The aim here is to find the biaxial strain in the (0001) plane at which SiC5 (P3m1) has a minimum direct gap of 3.57 eV, within 0.01 eV. The minimum direct gap was calculated with r2SCAN in GPAW. Only the settings -1.5, -0.75, 0, +0.75 and +1.5 % are accessible in these calculations.

The search begins at +1.5 %, with a result of 3.73 eV.

Because the first run was made at an extreme setting and its value came out too high, the search can move in one direction only. With 0 %, the result is 3.64 eV.

A straight line through the last two runs reaches the target at about -1.17 %. The nearest available setting is -1.5 %, which gives 3.49 eV.

Fitting a straight line to the last two points gives an estimate of about -0.70 %. The next run is at the nearest available setting, -0.75 %, and gives 3.57 eV.

The result falls within the tolerance, which completes the search after four runs.